## Screening films with (11-20) faces for a given net spin moment per atom

This search runs through 14 films with (11-20) faces one at a time, calculating the net spin moment per atom with PBEsol in GPAW, until one gives 1.223 μB within 0.040 μB. The table lists the mean nearest-neighbour distance of every candidate, taken from earlier calculations.

```
candidate,crystal structure,film,mean nearest-neighbour distance (Å)
NiCu(11-20),R-3m,7.4 Å,2.40
CrCuS2(11-20),R3m,5.2 Å,2.24
ZnCoTe2(11-20),R3m,6.2 Å,2.47
V2C(11-20),CdI2 type,5.7 Å,1.96
Fe2TeSe(11-20),P-6m2,5.8 Å,2.38
Mg5Zn3Cu2O10(11-20),–,"8 Å, Cu at the surface",1.91
MnHgTe2(11-20),R3m,4.5 Å,2.66
NaCrSe2(11-20),R-3m,5.6 Å,2.56
CrFeTeSe(11-20),P3m1,3.9 Å,2.43
CoAg(11-20),R-3m,6.7 Å,2.48
MnZnSe2(11-20),P3m1,4.0 Å,2.39
Co3Ge2(11-20),P-6m2,5.8 Å,2.35
CoPd(11-20),WC type,6.6 Å,2.43
TiCrSe2(11-20),P-3m1,5.4 Å,2.48
```

Among films with (11-20) faces, a larger mean nearest-neighbour distance has mostly gone with a larger net spin moment per atom in earlier results. The search uses this as a guide.

First, Fe2TeSe(11-20) is calculated. Result: 0.820 μB. The value is too low. The candidate NaCrSe2(11-20) has a larger mean nearest-neighbour distance, 2.56 Å, and its result is 0.750 μB. The result for NaCrSe2(11-20) runs against the expected trend. The mean nearest-neighbour distance does not fully determine the outcome. Further candidates follow. Since the value is below the target, the search moves to a larger mean nearest-neighbour distance. MnHgTe2(11-20), at 2.66 Å, yields 1.247 μB. The crystal meets the criterion, so no further candidate is needed. Total: three runs.